We look among 12 crystals of four elements for one with an effective electron mass of 0.83 mₑ, within 0.03 mₑ. Each candidate is calculated separately with PBEsol in VASP. Earlier calculations give the band gap of each candidate, as listed in the table below.

| candidate | band gap (eV) |
|---|---|
| KSr2AsBr2 (P-6m2) | 0.57 |
| CsKPb2Br6 (P4/mmm) | 1.45 |
| TiSi3Sn2O12 (P2) | 3.38 |
| Zn3Be3Se5S (P3m1) | 2.03 |
| TiAg4Se2S2 (Fmm2) | 1.04 |
| AlIn3SbP3 (R3m) | 0.35 |
| ScGa11Ge6O30 (P1) | 2.70 |
| LaIn2SbO6 (R32) | 1.27 |
| Al3Ga5As4P4 (R3m) | 0.94 |
| Al5In2Sb6As (Cm) | 0.58 |
| LaYAu2O4 (P-6m2) | 2.56 |
| HfSnPb2O6 (Fm-3m) | 2.54 |

In earlier work on crystals of four elements, crystals with a larger band gap mostly had a larger effective electron mass. We rely on this trend, within crystals of four elements, to pick the next candidate.

Starting with LaIn2SbO6, we find an effective electron mass of 0.62 mₑ. The result is below target, so Zn3Be3Se5S, with a larger band gap of 2.03 eV, is next. It gives 0.21 mₑ. This is a step in the wrong direction: Zn3Be3Se5S moved away from the target even though the band gap suggested otherwise. We carry on. With the value too low, the next choice is ScGa11Ge6O30, which has a larger band gap of 2.70 eV and gives 0.28 mₑ. As the value falls short of the target, the next candidate is chosen with a larger band gap. This is TiSi3Sn2O12 (3.38 eV), which yields 0.85 mₑ. The search ends here, since this is the crystal we wanted.